At which pressure does the Fermi velocity of CoRuSi2 (P4mm) come to 2.75 ×10⁵ m/s, within 0.01 ×10⁵ m/s? Calculations with PBE in CP2K answer this. Runs are available only at the following settings: 0, 3, 6, 9 and 12 GPa.

The search starts at 0 GPa, which gives 2.62 ×10⁵ m/s. Since the first value, taken at one end of the available settings, was too low, the remaining candidates all lie on a single side. Next comes 6 GPa, and it gives 2.69 ×10⁵ m/s.

A linear estimate from the last two runs points to about 11.1 GPa. The run is made at 12 GPa, the nearest available setting, and yields 2.75 ×10⁵ m/s. That falls within the tolerance, which completes the search in three runs.

For reference, here are all the runs described above, in the order they were carried out.

| pressure (GPa) | mean Fermi velocity (×10⁵ m/s) |
|---|---|
| 0 | 2.62 |
| 6 | 2.69 |
| 12 | 2.75 |